Target: a volume per atom of 20.6 Å³ ± 0.1 Å³ for Al2Ga2InP5 (I-4m2). Setting varied: biaxial strain in the (001) plane. Method: PBEsol in VASP. Runs are available only at -4.5, -3, -1.5 and 0 %.

The first run, at 0 %, gives 21.2 Å³. The last result is too high. Given that stretching a crystal usually gives it more volume, the search continues with -1.5 %. The result there is 20.9 Å³. A linear estimate from the last two runs puts the target near -3.0 %. The closest setting available is -3 %, and it yields 20.6 Å³. The value falls inside the tolerance, and the search ends here.

The table below lists all runs described above in the order in which they were made.

\begin{tabular}{lr}
\hline
strain (\%) & volume per atom (Å³) \\
\hline
0 & 21.2 \\
-1.5 & 20.9 \\
-3 & 20.6 \\
\hline
\end{tabular}